Setting the uniaxial stress of In4AsP3 (Amm2) by way of the strain along [001] under uniaxial stress

At which strain along [001] under uniaxial stress does the uniaxial stress of In4AsP3 (Amm2) reach -0.8 GPa, within 0.1 GPa? Calculations with GFN1-xTB in tblite should answer this. Keep in mind that runs are restricted to -2, -1, +1 and +2 %.

The first run, at +2 %, gives 0.9 GPa. We are too high at the moment. Since more stretching needs more tensile stress, -1 % is the sensible next step. It comes out at -0.4 GPa. The last two runs, joined by a straight line, point to about -1.9 %. So the next run is at -2 %, the nearest setting available, and it gives -0.8 GPa. That matches -0.8 GPa within the tolerance, so no more runs are needed.